Which thickness of a film with (0001) faces gives In2O3 (R-3c) the wanted minimum direct gap

I looked for the thickness of a film with (0001) faces that gives In2O3 (R-3c) a minimum direct gap of 1.426 eV, allowing 0.020 eV either way. The calculations use PBEsol+D3(BJ) in Quantum ESPRESSO. I used structures relaxed with PBEsol as input for these calculations. The available runs cover 7.3, 9.7, 12.1 and 14.6 Å and nothing in between.

My first calculation is at 7.3 Å. It gives 1.613 eV.

My first run used a setting at one end of the available range, and the value came out too high. That left only the settings on one side. I ran 9.7 Å next, and it gave 1.435 eV.

This lies close enough to the target of 1.426 eV, and I stopped after two runs.